# Adjustment of share of Si replaced by Ge to meet a mean nearest-neighbour distance specification for PtSi2 (fluorite)

Target: a mean nearest-neighbour distance of 2.600 Å for PtSi2 (fluorite), within 0.005 Å. The setting varied is share of Si replaced by Ge, and the mean nearest-neighbour distance is calculated with rMS-RPBEl using VASP. Runs are available only at 0, 37.5, 62.5, 75 and 100 %.

Starting at 75 % yields 2.577 Å. A second point is needed to find the direction, as the value is too low. At 37.5 % it is 2.512 Å.

A straight line through the last two runs reaches the target at about 88 %. The nearest available setting is 100 %, which gives 2.601 Å. Since this is within tolerance, the search ends after three runs.